A prescribed strain normal to the plane for AlN (wurtzite) and the biaxial strain in the (0001) plane required to reach it

The aim is to find the biaxial strain in the (0001) plane that brings the strain normal to the plane of AlN (wurtzite) to -0.60 %, within 0.10 %. This is done by a sequence of calculations with PBE in Quantum ESPRESSO 7.5. The settings open to calculation are restricted to -2, -1, +1 and +2 %.

At -2 %, the first run yields 1.05 %. Because the current result is too high and a crystal that is stretched in a plane usually gets thinner across it, the search proceeds to +1 %. The value found there is -0.56 %. This is within the tolerance, and the search ends.